Calculations with vdW-DF-cx in SIESTA determine the biaxial strain in the (110) plane at which the density of SrF2 (fluorite) comes to 4.299 g/cm³, within 0.007 g/cm³. Runs are available only at -1.5, -0.75, 0, +0.75 and +1.5 %.

The run at -1.5 % comes first and gives 4.408 g/cm³. So far the value was too high. The next setting, 0 %, lies on the side indicated by the fact that stretching a crystal usually lowers its density. Its result was 4.333 g/cm³. A straight line through the last two runs reaches the target at about +0.68 %. The nearest available setting, +0.75 %, gives 4.297 g/cm³. The value is close enough to the target, so no further run is needed. The search took three runs.